## Search among crystals that contain zirconium for a specified minimum direct gap

The aim is to identify which of 14 crystals that contain zirconium has a minimum direct gap of 3.13 eV, within 0.09 eV. The minimum direct gap is calculated for one candidate at a time with PBEsol in the unnamed plane-wave code.

Earlier calculations provide the formation energy for every candidate, as shown below.

| candidate | structure | formation energy (eV/atom) |
|---|---|---|
| SrZr2PbO6 | I-42m | −2.945 |
| ZrTiO4 | P4/mmm | −3.134 |
| La2ZrPbO6 | R-3 | −2.927 |
| ZrTiO4 | P2_1/c | −3.261 |
| ZrHfSn2Pb4O12 | Amm2 | −1.998 |
| SrCaZr2O6 | I-42m | −3.342 |
| ZrHfPb2O6 | Amm2 | −2.546 |
| Sr2ZrTiO6 | Pmm2 | −3.275 |
| Ba2ZrHfO6 | P4/mmm | −3.404 |
| ZrSnO4 | Cmmm | −2.586 |
| Mg2ZrTiO6 | I4mm | −2.809 |
| ZrO2 | I4_1/amd | −3.472 |
| BaSrZr2O6 | Imm2 | −3.370 |
| ZrS2 | P2_1/c | −1.583 |

Earlier results for crystals that contain zirconium show that those with a higher formation energy mostly have a smaller minimum direct gap. This is used to guide the choice of candidates.

A first calculation for SrCaZr2O6 gave a minimum direct gap of 3.78 eV. Since the value was above the target, SrZr2PbO6 was tried next, with a higher formation energy of −2.945 eV/atom. The result was 3.39 eV. Joining the last two results by a straight line, the target corresponds to a formation energy of approximately −2.680 eV/atom. The calculation for ZrSnO4, the nearest remaining candidate at −2.586 eV/atom, gave 2.15 eV. A straight line through the last two results put the target at a formation energy of about −2.870 eV/atom. Of the remaining candidates, La2ZrPbO6 came nearest (−2.927 eV/atom) and gave 2.59 eV. After four runs, the search was concluded. According to the guiding rule and the values computed so far, a suitable crystal would be expected to have a formation energy in the range from −2.945 eV/atom to −2.927 eV/atom. None of the remaining candidates lies in this range. Of the crystals examined, SrZr2PbO6 came closest, with 3.39 eV.